At what pressure does the mean nearest-neighbour distance of WSnO5 (Pmm2) come to 1.8965 Å, within a tolerance of 0.0007 Å? Calculations with PBEsol in SIESTA are used to find out. Calculations for this entry are available only at 0, 4, 8 and 12 GPa.

Starting at 0 GPa, the calculation gives 1.9023 Å. The value so far is too high, and since pressure usually brings the atoms closer together, the next setting to try is 8 GPa, which gives 1.8933 Å. Taking a straight line through the previous two runs, the target falls at about 5.2 GPa, and the closest setting that can be used, 4 GPa, produces 1.8963 Å. This meets the target of 1.8965 Å within the tolerance, and the search is complete.